# Determination of the biaxial strain in the (001) plane required for a given volume per atom of GaIn3Sb3P (Pmm2)

This section determines, by calculation with MACE-MPA-0 in MACE, the biaxial strain in the (001) plane that gives GaIn3Sb3P (Pmm2) a volume per atom of 32.115 Å³ to within 0.030 Å³. At settings other than 0, +0.75, +1.5 and +2.25 %, no runs could be done.

At 0 %, the first calculation yields 31.932 Å³. The current result is too low, and stretching a crystal usually gives it more volume. This fixes the side on which the next setting is chosen. At +1.5 % the calculation gives 32.283 Å³. Drawing a straight line through the two most recent results gives an estimate of about +0.78 %. At the nearest available setting, +0.75 %, the value is 32.113 Å³. This result is close enough to the target of 32.115 Å³, so the search stops here, after three runs in total.